The question is at which pressure the lattice parameter a of Nb (bcc) reaches 3.30 Å, within 0.01 Å. It is answered by PBE calculations in CP2K. Only the settings 0, 4, 8 and 16 GPa can be used for the runs.

A first run at 0 GPa gives 3.32 Å. It is known that pressure usually shortens the lattice parameters. With the current value too high, the search was therefore moved to 8 GPa, which gave 3.28 Å. The last two runs are joined by a straight line, which meets the target at about 4.0 GPa. The nearest setting, 4 GPa, gives 3.30 Å. With this, the target of 3.30 Å is met within the tolerance, and the search is ended.